The aim was to find the shear strain between [0001] and [11-20] at which the mean nearest-neighbour distance of MoC (WC type) reached 2.1290 Å, within 0.0020 Å. Calculations with HSE06 in the unnamed code were used to answer this. The set of settings at which runs could be made was restricted to 0, +1.8, +3.6 and +5.4 %.

The search began at +3.6 %, which gave 2.1454 Å.

Being too high, the first result alone did not indicate which way to move. A second run at 0 % gave 2.1779 Å.

A linear estimate from the last two runs put the target at about +5.4 %, so the next run was made at the nearest available setting, +5.4 %. It gave 2.1300 Å.

This met the tolerance, and no further runs were needed. In total, three runs were made.